## Finding a crystal with a target transverse speed of sound among crystals that contain titanium

Goal: find, among 12 crystals that contain titanium, one with a transverse speed of sound of 2.861 km/s (±0.100 km/s). Each candidate is calculated in turn with PET-OMat-S in UPET 0.3.1.

Here are the candidates with their volume per atom, taken from earlier calculations:

| candidate | structure | volume per atom (Å³) |
|---|---|---|
| Sc5TiN6 | P-3m1 | 11.2 |
| TiVNiGe | Pmn2_1 | 13.9 |
| TiTa3Si2 | Fmm2 | 16.0 |
| HfTiNbN3 | P-3m1 | 10.8 |
| TiCoBi | half-Heusler | 18.3 |
| TiAlN2 | P3m1 | 11.5 |
| Ti2Mo2C3 | R3m | 11.4 |
| Ti2Al2Cu | R3m | 15.9 |
| HfTiCuSb3 | Pmm2 | 20.9 |
| MgTiTlAg | F-43m | 19.7 |
| Ti5Al3N8 | C2/m | 9.2 |
| HfTi7Si8 | Cm | 15.3 |

Earlier results for crystals that contain titanium show that a larger volume per atom mostly goes with a lower transverse speed of sound, which guides the choice here.

TiAlN2 goes first and gives a transverse speed of sound of 5.131 km/s. Too high. A larger volume per atom should help, so TiCoBi (18.3 Å³) comes next and yields 2.466 km/s. Joining the last two results by a straight line, the target falls at a volume per atom of about 17.3 Å³. Next is TiTa3Si2, at 16.0 Å³: 3.059 km/s. Result: nothing found. To reach 2.861 km/s, the crystal would need a volume per atom in the range 16.0 Å³ to 18.3 Å³, judging by the runs so far and the search rule. None of the candidates not yet tried lies there. The closest was TiTa3Si2, with 3.059 km/s.